The mean nearest-neighbour distance of Ti5Se4 (I4/m) is calculated at several values of pressure with r2SCAN in the unnamed code, until it reaches 2.55 Å to within 0.01 Å. Calculations are available only at 0, 2.5, 5 and 7.5 GPa.

At 2.5 GPa, the first calculation gives 2.58 Å.

At this stage the result is too high. It is known that pressure usually brings the atoms closer together, so the search moved to 5 GPa, which gave 2.57 Å.

Continuing in the same direction, the next run at 7.5 GPa gives 2.55 Å.

The result is within the tolerance, and no further runs are needed.

The table below gives every run, in chronological order.

| pressure (GPa) | mean nearest-neighbour distance (Å) |
|---|---|
| 2.5 | 2.58 |
| 5 | 2.57 |
| 7.5 | 2.55 |